Calculations with MACE-MPA-0 in MACE were performed for one candidate at a time, to identify which of 9 crystals that contain lithium has a formation energy of −1.654 eV/atom within 0.090 eV/atom. The mean nearest-neighbour distance of each candidate, taken from earlier calculations, is listed below.

```json
[
  {"candidate": "LiScIr4O8", "structure": "F-43m", "mean nearest-neighbour distance (Å)": 2.0578},
  {"candidate": "Na7LiB4O10", "structure": "P1", "mean nearest-neighbour distance (Å)": 1.7127},
  {"candidate": "LiAgGe", "structure": "P6_3/mmc", "mean nearest-neighbour distance (Å)": 2.7112},
  {"candidate": "Li6In5Cd", "structure": "P3m1", "mean nearest-neighbour distance (Å)": 2.9156},
  {"candidate": "SrLi2TaNbO7", "structure": "Cmmm", "mean nearest-neighbour distance (Å)": 2.0560},
  {"candidate": "Li6HgCl8", "structure": "Fm-3m", "mean nearest-neighbour distance (Å)": 2.6290},
  {"candidate": "Li2AlGaO4", "structure": "C222_1", "mean nearest-neighbour distance (Å)": 1.8409},
  {"candidate": "CsLiI2", "structure": "P-3m1", "mean nearest-neighbour distance (Å)": 3.3348},
  {"candidate": "LiNbAgBiO6", "structure": "R3", "mean nearest-neighbour distance (Å)": 2.0699}
]
```

Earlier results for crystals that contain lithium show that those with a larger mean nearest-neighbour distance mostly have a higher formation energy. This trend guided the choice of candidates.

For LiAgGe, the first candidate, the calculated formation energy is −0.172 eV/atom.

Since the value exceeds the target, Li2AlGaO4 was taken next because of its smaller mean nearest-neighbour distance of 1.8409 Å. The result is −2.511 eV/atom.

A straight line through the last two points reaches the target at a mean nearest-neighbour distance of about 2.1598 Å. Among the candidates not yet calculated, LiNbAgBiO6 (2.0699 Å) is closest and yields −1.630 eV/atom.

This crystal meets the criterion, and the search stops here.